The aim is to find, among 12 crystals that contain indium, a crystal whose minimum direct gap is 0.98 eV to within 0.10 eV. Candidates were calculated one after another using PBE in VASP. Structural relaxation was carried out beforehand with LDA, and the resulting structures were used without further change. For every candidate, the mean atomic mass is known beforehand and given below.

```
candidate  structure  mean atomic mass (u)
ScInN2          Pmmn                  46.9
Sc2AlInO6         R3                  32.8
Al2InSb3        P3m1                  89.0
AlIn2Sb3        P3m1                 103.7
In2AsP          P3m1                  83.9
ScAlInN3        C2/m                  38.1
VInO4           Cmcm                  38.3
In2Si2O7        C2/m                  36.2
Al4GaInN6       P3m1                  31.4
Ga2InP3           Cc                  57.9
In2O3           R-3c                  55.5
InP         wurtzite                  72.9
```

In earlier results for crystals that contain indium, crystals with a higher mean atomic mass have mostly shown a smaller minimum direct gap. This observation is used to choose among the candidates.

Starting with Al4GaInN6, the result is 1.56 eV. The next candidate is VInO4, selected for its higher mean atomic mass of 38.3 u, since the previous value was too high. Its result is 3.26 eV. Against the rule of thumb, VInO4 takes the result further from the target. This indicates that the mean atomic mass does not account for everything, and the search is continued. To lower the result, a candidate with a higher mean atomic mass is needed. In2AsP, at 83.9 u, gives 0.21 eV. Linear estimate from the last two points: target at a mean atomic mass of about 72.4 u. Closest remaining candidate: InP, at 72.9 u. Result: 0.91 eV. This crystal meets the target within the tolerance and is the one sought.